The question for this entry: at which thickness of a film with (001) faces does the ionisation energy of ThS2 (Pnma) reach 7.148 eV, within 0.050 eV? We answer it with r2SCAN+D3(BJ) calculations in the unnamed code. The crystal structures were relaxed beforehand with PBEsol, not with the method used for these values. Only 4.3, 8.6, 12.8 and 17.1 Å are available as settings for a run.

Starting point: 12.8 Å, which gives 5.362 eV.

That is too low, and a single run does not tell us which way to go, so we make a second run at 17.1 Å. It gives 5.256 eV.

The last step went the wrong way, so we go to the other side, to 8.6 Å. It gives 7.001 eV.

Going further in the same direction, we run at 4.3 Å and obtain 7.138 eV.

This is close enough. The answer is 4.3 Å, with 7.138 eV.